### Strain along [010] under uniaxial stress and the volume per atom of Nb2PtIrMo4 (Pm)

Search log for Nb2PtIrMo4 (Pm): which strain along [010] under uniaxial stress gives a volume per atom of 15.61 Å³, with a tolerance of 0.01 Å³? Each point is an LDA calculation in VASP 6.6.1. Runs can be done at -1.6, -0.8, 0, +0.8 and +1.6 % only.

Run 1, at 0 %, comes out at 15.48 Å³. With the value too low and the fact that stretching a crystal usually gives it more volume, +1.6 % is the next setting to run. It yields 15.61 Å³. Close enough to 15.61 Å³. Done after two runs.